For Cu3Pd (Cu3Au type), I searched for the biaxial strain in the (001) plane that gives a mean nearest-neighbour distance of 2.4979 Å within 0.0060 Å, using calculations with MEAM in LAMMPS. My calculations are limited to the settings -4.5, -3, -1.5 and 0 %.

At 0 %, where I began, the value came out as 2.5732 Å.

The value so far was too high. Since stretching a crystal usually moves its atoms apart, I moved to -3 %, which gave 2.4960 Å. Since this lies within the tolerance, I took it as the final result and stopped.